We look for the share of Al replaced by In at which Al2S3 (R-3c) has a bulk modulus of 93 GPa. A deviation of up to 2 GPa is accepted. Each run is a PBEsol calculation with the unnamed code. Only the settings 0, 25, 50, 75 and 100 % are available for runs.

The search begins at 25 %, with a result of 96 GPa. Too high so far. We do not yet know which way to move, so we test 50 %. This gives 88 GPa. The target of 93 GPa lies between the results for 25 % and 50 %. These two settings are neighbours. Neither result falls within the tolerance. The nearest is 25 %, at 96 GPa. A linear estimate puts the matching setting at about 34 %.